**Identifying a crystal with a prescribed Young's modulus among crystals of space group F-43m that contain iridium**

The goal was to identify which of 9 crystals of space group F-43m that contain iridium has a Young's modulus of 115.17 GPa to within 9.00 GPa. For this purpose, the Young's modulus was calculated with PET-OMAD-S in UPET 0.3.1, one candidate after another.

Earlier calculations provide the formation energy for each candidate, and these values are collected in the following table.

| candidate | formation energy (eV/atom) |
|---|---|
| Li2CdIr | -0.0351 |
| HfAlIrRu | -0.9257 |
| CaZrIr4 | -0.5356 |
| HfInIrRu | -0.5777 |
| TiAlCuIr | -0.6556 |
| TiAlIrRu | -0.9611 |
| Li2GaIr | -0.3895 |
| HfTlIrRu | -0.2617 |
| Li2ZnIr | -0.1514 |

Earlier results for crystals of space group F-43m that contain iridium show that those with a higher formation energy mostly have a lower Young's modulus, and this trend guided the choice among the candidates.

The search started with CaZrIr4, whose Young's modulus comes out as 234.37 GPa. This is above the target, so we turned to a crystal with a higher formation energy, namely HfTlIrRu (-0.2617 eV/atom), which gives 226.27 GPa. The value exceeds the target, and we therefore selected Li2CdIr, whose formation energy of -0.0351 eV/atom is higher. Its calculation gives 44.70 GPa. A straight line through the last two results puts the target at a formation energy of about -0.1230 eV/atom. Of those left, Li2ZnIr comes nearest (-0.1514 eV/atom), and it gives 78.99 GPa. The search does not yield a crystal with the desired properties. On the basis of the results already in hand and the rule that directed the choice of candidates, such a crystal would have a formation energy from -0.2617 eV/atom to -0.1514 eV/atom, but none of the untried candidates lies in this range. The nearest approach to it came from Li2ZnIr, with 78.99 GPa.